Goal: a volume per atom of 10.707 Å³ for ZrHf3O8 (P-4m2), within 0.020 Å³, by adjusting the biaxial strain in the (001) plane. All runs use PBEsol in VASP. Calculations can be run at -3, -2, -1 and 0 %, but not at values in between or beyond these.

Starting at 0 %, I get 10.865 Å³. At this point the result was too high. It is known that stretching a crystal usually gives it more volume, so the next run used -1 % and gave 10.697 Å³. That is within the tolerance, so the search stops here.